# A search among crystals that contain titanium for a given elastic constant C13

An elastic constant C13 of 87 GPa, within 4 GPa, is sought among 11 crystals that contain titanium, calculating the candidates one by one with PET-OMat-S in UPET. The table below lists the volume per atom of every candidate, taken from earlier calculations.

| candidate | volume per atom (Å³) |
|---|---|
| TiTaO4 (P-42_1m) | 11.491 |
| ZrTi2CN2 (P3m1) | 10.719 |
| TiNbRuN3 (P3m1) | 10.243 |
| Ti2VCN2 (P3m1) | 9.484 |
| Ti2Ta2Co5Ni (P4mm) | 13.255 |
| TiNbAl2Pt4 (P4/mmm) | 15.547 |
| Ti6SiSnB (P-6) | 15.835 |
| TiFe2PbO6 (R3) | 11.944 |
| TiCoPd3Si10 (R3m) | 15.578 |
| Ti3NbN4 (R-3m) | 9.961 |
| TiTa3Co8 (P3m1) | 12.523 |

The choice is guided by earlier results for crystals that contain titanium, in which the elastic constant C13 is mostly lower where the volume per atom is larger.

First, Ti3NbN4 is calculated, giving 203 GPa. Too high. Moving to a larger volume per atom, the next candidate is Ti6SiSnB (15.835 Å³), which gives 90 GPa. With this value inside the tolerance, the search is complete after two runs.